My aim in this section is to find the thickness of a film with (111) faces at which CdF2 (fluorite) attains a band gap of 2.98 eV, to within 0.01 eV. The calculations were done with PBE, using VASP 6.6.1. The available data are limited to the settings 9.5, 12.7, 15.9 and 19 Å.

A first calculation at 9.5 Å yields 3.07 eV. I began at one end of the range of settings, and the result there was too high. All remaining candidates lie on the opposite side, so the second run uses 12.7 Å. It gives 3.01 eV.

The direction was right, the distance too small. Going on to 19 Å, I find 2.96 eV. The target thus lies between the results at 12.7 Å and 19 Å, so I tried 15.9 Å, which lies between them. It gives 2.98 eV. The result falls within the tolerance, and four runs were enough to reach it.